One of 13 crystals that contain nitrogen is to be identified whose band gap comes to 3.34 eV, within 0.20 eV. The candidates are calculated in turn with r2SCAN in GPAW. The geometries on which these values rest were obtained by relaxation with PBE. For all candidates the mean atomic mass is available in advance. It is listed below.

| candidate | structure | mean atomic mass (u) |
|---|---|---|
| CdSiN2 | P3m1 | 42.13 |
| LaSc2N3 | P-3m1 | 45.14 |
| Nb3AlGa2N8 | Pm | 39.80 |
| ZnGeN2 | P2_1/c | 41.51 |
| GaAlN2 | F-43m | 31.18 |
| AlBPN | P3m1 | 20.69 |
| ZnGeN2 | R3m | 41.51 |
| Ga2PN | R3m | 46.11 |
| ScAlGaBN4 | Aem2 | 26.06 |
| GaIn2N3 | Cc | 56.90 |
| MgSiN2 | I-42d | 20.10 |
| ScAl4Ga2InN8 | I4mm | 32.45 |
| AlN | wurtzite | 20.49 |

For crystals that contain nitrogen, previous calculations indicate that the band gap is mostly smaller where the mean atomic mass is higher. The candidates are selected on this basis.

The search begins with CdSiN2. Its band gap is 0.00 eV.

Being below the target, the result points to a crystal with a lower mean atomic mass. For MgSiN2, with 20.10 u, the calculation gives 4.04 eV.

The last two results, connected by a straight line, point to a mean atomic mass of about 23.92 u. The next candidate is therefore ScAlGaBN4, whose mean atomic mass of 26.06 u is closest. Its result is 3.25 eV.

This is the crystal that was looked for, and the search stops here.